Which strain along [1-100] under uniaxial stress gives SiC (P6_3mc) a volume per atom of 10.15 Å³? We accept any result within 0.01 Å³. To find out, we run Tersoff calculations in LAMMPS. Only the following settings can be chosen for a run: -1.6, -0.8, 0, +0.8 and +1.6 %.

Let us start with +1.6 %. The result is 10.21 Å³. The current value is too high. Here the physics helps, since stretching a crystal usually gives it more volume. The next setting is therefore 0 %. It gives 10.09 Å³. Let us use a straight line through the last two results. It suggests about +0.80 %. The closest setting we can run is +0.8 %. The result there is 10.15 Å³. This result is within the tolerance. No more runs are needed.